The aim is to find, among 14 crystals that contain fluorine, a crystal whose electronic permittivity is 1.99 to within 0.04. The electronic permittivity was computed with PBEsol in the unnamed plane-wave code, one candidate at a time. Below, the candidates are listed together with their minimum direct gap from earlier calculations.

| candidate | structure | minimum direct gap (eV) |
|---|---|---|
| LiF | rock salt | 9.051 |
| CdPtF6 | R-3 | 2.198 |
| Sc2BiF9 | Cmmm | 4.601 |
| HfNF | half-Heusler | 4.116 |
| CsBe2BO3F2 | R32 | 6.073 |
| PaNa3F8 | I4/mmm | 4.483 |
| CaF2 | Pnnm | 6.836 |
| CaTiF6 | Fm-3m | 4.888 |
| CsCdF3 | cubic perovskite | 4.415 |
| RbKBi2F8 | P2/m | 4.629 |
| KBe2BO3F2 | R32 | 6.153 |
| NaBF4 | Cmcm | 8.186 |
| Ba2ClF3 | R3m | 5.974 |
| Ba2SrF6 | P-3m1 | 6.773 |

Among crystals that contain fluorine, a larger minimum direct gap mostly goes with a lower electronic permittivity, according to earlier results. This guides which candidate to try next. A first calculation for Ba2SrF6 gives 2.38. Too high a value calls for a larger minimum direct gap. The next candidate is CaF2, at 6.836 eV, and it gives 2.13. Since the result is too high, we moved to a larger minimum direct gap and calculated NaBF4 (8.186 eV), obtaining 1.78. After three runs, the search was stopped without a match. Read together with the selection rule, the computed values point to a minimum direct gap between 6.836 eV and 8.186 eV, but none of the remaining candidates lies in that range. Of all results, that of CaF2 came closest, at 2.13.